Question: at which share of Ti replaced by Hf does the volume per atom of TiB2 (P6/mmm) reach 9.560 Å³, within 0.080 Å³? We answer it with calculations using PBEsol in Quantum ESPRESSO 7.5. The available settings are 0, 33.3, 66.7 and 100 %. There are no runs at any other setting.

We start at 0 %. That gives 8.376 Å³. Too low at an extreme setting means the search can only move one way. The next run uses 33.3 % and returns 8.890 Å³. A straight line through the last two runs reaches the target at about 77 %. The nearest available setting is 66.7 %, which gives 9.348 Å³. Same direction, one step further: 100 %, with 9.754 Å³. So the target of 9.560 Å³ is bracketed by the neighbours 66.7 % and 100 %, yet both fall outside the tolerance. That ends the search with no setting found. 100 % is closest, giving 9.754 Å³. On a straight line between the two, the target would sit at about 84 %.

Written out in one place, the runs above in the order they were made:

| share replaced (%) | volume per atom (Å³) |
|---|---|
| 0 | 8.376 |
| 33.3 | 8.890 |
| 66.7 | 9.348 |
| 100 | 9.754 |